I searched 11 films that contain antimony for an ionisation energy of 4.601 eV, with a tolerance of 0.030 eV, calculating one candidate at a time with LAK in VASP. For the structures I used PBEsol relaxations done in advance, with a different method from the one used here.

Earlier calculations give the band gap of each candidate, listed in the table below.

```json
[
  {"candidate": "Al2GaSbP2(010)", "crystal structure": "–", "film": "12 Å, Sb at the surface", "band gap (eV)": 0.52},
  {"candidate": "Al2SbP(11-20)", "crystal structure": "P3m1", "film": "8.2 Å", "band gap (eV)": 1.66},
  {"candidate": "GaAlSb2(11-20)", "crystal structure": "R3m", "film": "8.7 Å", "band gap (eV)": 0.95},
  {"candidate": "AlGa2SbAs2(010)", "crystal structure": "Imm2", "film": "8.3 Å", "band gap (eV)": 1.11},
  {"candidate": "AlSb(11-20)", "crystal structure": "–", "film": "11 Å, Sb at the surface", "band gap (eV)": 1.51},
  {"candidate": "GaIn4SbAs4(11-20)", "crystal structure": "R3m", "film": "4.3 Å", "band gap (eV)": 1.72},
  {"candidate": "Ga2InSb2P(010)", "crystal structure": "Imm2", "film": "8.6 Å", "band gap (eV)": 0.45},
  {"candidate": "Al2GaInSb4(010)", "crystal structure": "Cm", "film": "6.6 Å", "band gap (eV)": 0.24},
  {"candidate": "In5SbAs4(11-20)", "crystal structure": "R3m", "film": "8.7 Å", "band gap (eV)": 1.25},
  {"candidate": "Al2Ga2SbP2Cl3(100)", "crystal structure": "–", "film": "10 Å, Sb at the surface", "band gap (eV)": 1.77},
  {"candidate": "Al5Sb3As2(100)", "crystal structure": "I-4m2", "film": "8.5 Å", "band gap (eV)": 1.10}
]
```

I chose the next candidate using a trend from earlier results: for films that contain antimony, a larger band gap mostly means a higher ionisation energy.

For In5SbAs4(11-20), my first candidate, the ionisation energy is 5.074 eV. This is too high, so a crystal with a smaller band gap is next: Al2GaSbP2(010), with 0.52 eV. It gives 4.305 eV. Linearly, the last two results point to a band gap of about 0.80 eV. The nearest remaining crystal is GaAlSb2(11-20) with 0.95 eV. It comes out at 4.853 eV. After three runs, I have to stop here without a match. Going by the results so far and the rule I used to choose candidates, the crystal I'm after should have a band gap between 0.52 eV and 0.95 eV, but none of the candidates I haven't tried yet falls in that range. The closest I got was 4.853 eV for GaAlSb2(11-20).